# TaNb3Bi2As2 (Cm): finding the biaxial strain in the (010) plane that gives the wanted density

The task: find the biaxial strain in the (010) plane at which TaNb3Bi2As2 (Cm) has a density of 11.226 g/cm³, within 0.030 g/cm³. We use PBEsol in VASP for each run. The calculations can be done at -4.5, -3, -1.5 and 0 %. No other settings are available.

The first run, at 0 %, gives 10.847 g/cm³. With the value too low, we look to what we know: stretching a crystal usually lowers its density. This points to -3 %, which gives 11.153 g/cm³.

Good direction, but we need more. At -4.5 % the result is 11.324 g/cm³. Here the search ends without a match. Between the neighbouring settings -4.5 % and -3 %, the results bracket 11.226 g/cm³. Neither is close enough. The closer one is -3 %, at 11.153 g/cm³. A straight-line estimate puts the target at roughly -3.6 %.